### Searching crystals of space group P-43m for a wanted volume per atom

Of 15 crystals of space group P-43m, I want the one whose volume per atom is 27.0 Å³, within 2.0 Å³. Calculations with PBE in VASP 6.6.1 are done for one candidate at a time.

For all candidates the mean atomic mass is known in advance:

| candidate | mean atomic mass (u) |
|---|---|
| SiP7 | 30.61 |
| As4Se | 75.73 |
| Mo4N | 79.56 |
| Ga3BAs4 | 64.96 |
| Ga4BiSb3 | 106.64 |
| Ge3S4 | 49.45 |
| Cs4In | 129.29 |
| Ga3O4 | 39.02 |
| Mg4S | 25.86 |
| RuMoB4 | 40.04 |
| Be4Se | 23.00 |
| Zn3CuS4 | 48.49 |
| Sr4Er | 103.55 |
| FeBr4 | 75.09 |
| Ga4Sb3P | 84.39 |

Among crystals of space group P-43m, the mean atomic mass and the volume per atom have mostly risen together in earlier results: where the mean atomic mass is higher, the volume per atom is usually larger. The search uses this as a guide. First candidate: Mo4N, with a volume per atom of 14.9 Å³. That is too low, so the next candidate should have a higher mean atomic mass: Sr4Er, with 103.55 u. It gives 56.7 Å³. A linear estimate from the last two results gives a mean atomic mass of about 86.50 u. The closest remaining candidate is Ga4Sb3P (84.39 u). Its result is 27.6 Å³. This is the crystal that was looked for, so the search ends here.